**A wanted transverse speed of sound among crystals of space group R-3m: work so far**

I have 12 crystals of space group R-3m to choose from, and I want one with a transverse speed of sound of 4.604 km/s within 0.200 km/s. I compute the transverse speed of sound for one candidate at a time, with GFN1-xTB in tblite.

The candidates are listed below with their known values of mean atomic mass.

| candidate | mean atomic mass (u) |
|---|---|
| HfTi6C7 | 39 |
| ZrSi5N8 | 25 |
| Ag2ICl | 95 |
| InP | 73 |
| GaAs | 72 |
| HfSi5N8 | 31 |
| Ti5C2N3 | 31 |
| SiSn4 | 101 |
| Cu2ICl | 72 |
| SiC | 20 |
| Si5SnN8 | 27 |
| In4AsP3 | 78 |

Earlier results for crystals of space group R-3m show that those with a higher mean atomic mass mostly have a lower transverse speed of sound, and I used this to guide my choice.

1. First I calculated SiC, and the transverse speed of sound is 6.612 km/s.
2. Since the result is too high, I moved to HfTi6C7, whose mean atomic mass is higher at 39 u. The result is 4.626 km/s.

With this result, I have found the crystal I was looking for, after two runs.